Which of 11 crystals that contain nitrogen reaches a minimum optical phonon frequency of 100.55 cm⁻¹, within 6.00 cm⁻¹? We answer by computing candidates in turn with PBEsol in ABINIT. The table gives the mean nearest-neighbour distance of the candidates, taken from earlier calculations.

\begin{tabular}{lr}
\hline
candidate & mean nearest-neighbour distance (Å) \\
\hline
ScInN2 (P-4m2) & 2.109 \\
BN (wurtzite) & 1.560 \\
TiTaCN (P4/mmm) & 2.157 \\
ScN (P6\_3/mmc) & 2.131 \\
ScInN2 (R-3m) & 2.261 \\
Sc2AlInN4 (C2/m) & 2.157 \\
InBN2 (P-4m2) & 1.777 \\
YScInN3 (P3m1) & 2.305 \\
ZrTaCN (P4/mmm) & 2.244 \\
ScAlIn2N4 (Cmmm) & 2.184 \\
HfNbN2 (P-6m2) & 2.211 \\
\hline
\end{tabular}

Among crystals that contain nitrogen, those with a larger mean nearest-neighbour distance mostly have a lower minimum optical phonon frequency, according to earlier results. The search uses this trend. The search begins with TiTaCN. Its minimum optical phonon frequency is 216.36 cm⁻¹. Since the value is above the target, we try ScInN2 (R-3m), with a larger mean nearest-neighbour distance of 2.261 Å. This gives 132.03 cm⁻¹. The last two results define a straight line. It meets the target at a mean nearest-neighbour distance of roughly 2.300 Å. We take YScInN3 (2.305 Å), the nearest candidate left, and obtain 104.25 cm⁻¹. This crystal is therefore the one sought, and the search ends.